Finding the biaxial strain in the (10-10) plane that gives In2O3 (R-3c) the wanted density

At which biaxial strain in the (10-10) plane does the density of In2O3 (R-3c) reach 6.987 g/cm³, within 0.008 g/cm³? We answer this with calculations using PBE in VASP. Only the settings -1, -0.5, 0, +0.5 and +1 % can be used for the runs, so we have to pick from this list.

The first run, at 0 %, gives 6.945 g/cm³.
So far the value is too low. Here some physics helps: stretching a crystal usually lowers its density. Following that, we try −0.5 % and get 6.982 g/cm³.
That is close enough to the target of 6.987 g/cm³, so the search stops here after two runs.